Runs with HSE06@PBE in GPAW are made on 9 films with (11-20) faces, one candidate at a time, to find one with an electron affinity of 1.2 eV to within 0.1 eV. Before these calculations, all structures were relaxed with PBE. From earlier work, the band gap of each candidate is as follows.

| candidate | crystal structure | film | band gap (eV) |
|---|---|---|---|
| CsRbH2(11-20) | R-3m | 11.0 Å | 2.952 |
| Mg2Zn8Te5S5(11-20) | – | 8 Å, Te at the surface | 3.120 |
| LaAgO2(11-20) | R-3m | 5.8 Å | 3.478 |
| Mg2ZnCdO4(11-20) | P3m1 | 6.7 Å | 3.008 |
| ZnCdO2(11-20) | P3m1 | 5.2 Å | 2.469 |
| SrPbF4(11-20) | R-3m | 8.4 Å | 6.257 |
| Cd4SeS3(11-20) | P3m1 | 10.6 Å | 2.336 |
| AlBN2(11-20) | R3m | 4.3 Å | 2.433 |
| GaAlP2(11-20) | P3m1 | 11.7 Å | 2.222 |

Among films with (11-20) faces, a larger band gap has mostly gone with a smaller electron affinity in earlier results. The search uses this as a guide.

We begin with Mg2ZnCdO4(11-20). Its electron affinity is calculated as 4.0 eV. As the result is above the target, the next candidate should have a larger band gap. SrPbF4(11-20), at 6.257 eV, comes out at 1.2 eV. This crystal is the one sought, and the search ends.